**Target density for Sr2TaGaO6 (I4/m) and the biaxial strain in the (001) plane that gets there**

For Sr2TaGaO6 (I4/m), at which biaxial strain in the (001) plane does the density come to 6.88 g/cm³ within 0.01 g/cm³? This is settled by PBE calculations in VASP 6.6.1. We can run at -1, -0.5, 0, +0.5 and +1 % and at no other settings.

The first run, at 0 %, gives 6.84 g/cm³. -0.5 % was chosen next because stretching a crystal usually lowers its density and the last value was too low. It comes out at 6.88 g/cm³. That is within the tolerance of the target, so the search stops here after two runs.